The study seeks the biaxial strain in the (010) plane at which Ba2SiO4 (Pnma) has a strain normal to the plane of -1.03 %, within 0.10 %. We run PBEsol in VASP 6.6.1 to find it. Runs are available at -1.5, -0.75, +0.75 and +1.5 % and at no other setting.

The search begins at -1.5 %, which gives 1.31 %. With the value too high, the study turns to the side that the physics favours, because a crystal that is stretched in a plane usually gets thinner across it. It runs +0.75 % and obtains -0.58 %.

From the last two runs, a linear estimate puts the target at about +1.29 %. The run at +1.5 %, the nearest available setting, returns -1.10 %. This falls inside the tolerance, and no further run is needed.

The table below lists every run described above, in the order we carry them out.

\begin{tabular}{lr}
\hline
strain (\%) & normal strain (\%) \\
\hline
-1.5 & 1.31 \\
0.75 & -0.58 \\
1.5 & -1.10 \\
\hline
\end{tabular}